Selecting from crystals that contain magnesium a crystal with a chosen effective electron mass

Here the search runs over 11 crystals that contain magnesium. The aim is an effective electron mass of 0.22 mₑ, within 0.02 mₑ, and each candidate is calculated separately with r2SCAN+rVV10 in VASP. Before these calculations were made, the structures were relaxed with r2SCAN, a different method. Previous calculations provide the band gap for all candidates. They are shown in the table that follows.

<table>
<tr><th>candidate</th><th>structure</th><th>band gap (eV)</th></tr>
<tr><td>MgZnSi2As4</td><td>I-4</td><td>1.44</td></tr>
<tr><td>Mg2SiGeO6</td><td>Cc</td><td>4.12</td></tr>
<tr><td>MgCdMo2O8</td><td>P2</td><td>2.75</td></tr>
<tr><td>MgMnO2</td><td>C2/m</td><td>2.17</td></tr>
<tr><td>Mg2Zn5CdO8</td><td>P1</td><td>1.48</td></tr>
<tr><td>Mg2ZnCd5O8</td><td>Cm</td><td>0.85</td></tr>
<tr><td>Mg4PbTe4Se</td><td>R3m</td><td>1.60</td></tr>
<tr><td>Ba3MgNb2O9</td><td>P-3m1</td><td>3.25</td></tr>
<tr><td>Mg3Zn3Cd2O8</td><td>Cm</td><td>1.00</td></tr>
<tr><td>Mg2ScNbO6</td><td>P4/mmm</td><td>1.67</td></tr>
<tr><td>MgSiAsP</td><td>I2_12_12_1</td><td>1.51</td></tr>
</table>

Earlier results for crystals that contain magnesium show that those with a larger band gap mostly have a larger effective electron mass. This guides the choice of the next candidate.

For MgSiAsP, the first candidate, the calculation gives an effective electron mass of 0.34 mₑ. Too high. Following the rule of thumb, we choose Mg2Zn5CdO8, whose band gap of 1.48 eV is smaller, and find 0.23 mₑ. Its result lies within the tolerance of the target, so this is the crystal sought, found after two runs.